# The biaxial strain in the (001) plane at which AgMo (Cmmm) reaches a chosen density of states near the Fermi level

Using PBEsol as run in VASP 6.6.1, calculations are performed for AgMo (Cmmm) at several values of the biaxial strain in the (001) plane until its density of states near the Fermi level lies within 0.01 states/eV per atom of 0.63 states/eV per atom. It should be kept in mind that the runs are restricted to the settings -1.6, -0.8, 0, +0.8 and +1.6 %.

As a starting point, a run at −0.8 % yields 0.66 states/eV per atom.

Because the result is too high and a single run cannot reveal the direction to take, a further calculation follows at 0 %. It gives 0.69 states/eV per atom.

A straight line through the last two results reaches the target at about −1.60 %. The nearest available setting is −1.6 %, which gives 0.63 states/eV per atom.

With this result the target of 0.63 states/eV per atom is met within the tolerance, and the search ends.